A search among crystals that contain indium for a given minimum optical phonon frequency

Which of 10 crystals that contain indium has a minimum optical phonon frequency of 51 cm⁻¹, within 2 cm⁻¹? The minimum optical phonon frequency is calculated with PBEsol+D3 in SIESTA 5.4.2, one candidate at a time.

The candidates and their known mean atomic mass are as follows.

| candidate | mean atomic mass (u) |
|---|---|
| InAlSb2 (R3m) | 96.33 |
| In2SbAs (P-4m2) | 106.58 |
| InCuSe2 (P-4m2) | 84.08 |
| GaIn2Sb3 (Imm2) | 110.77 |
| LiInS2 (R-3m) | 46.47 |
| InSe (R3m) | 96.90 |
| AlGaIn2O6 (P-6m2) | 42.23 |
| InBiTeSe2 (R3m) | 121.87 |
| AlInBiP (P3m1) | 95.44 |
| In4TeSe2S (P3m1) | 97.11 |

The choice of candidates follows a trend seen in earlier results for crystals that contain indium, where a higher mean atomic mass mostly goes with a lower minimum optical phonon frequency.

1. The search starts with InAlSb2, which gives 38 cm⁻¹.
2. Too low. Moving to a lower mean atomic mass, the next candidate is InCuSe2 (84.08 u), with a result of 46 cm⁻¹.
3. The value lies below the target, so LiInS2, whose mean atomic mass is lower at 46.47 u, is calculated next. It gives 157 cm⁻¹.

Outcome of the screening: no match. Expected range of mean atomic mass, from the results and the search rule: 46.47 u to 84.08 u. Untried candidates in that range: none. Closest computed value: 46 cm⁻¹, for InCuSe2.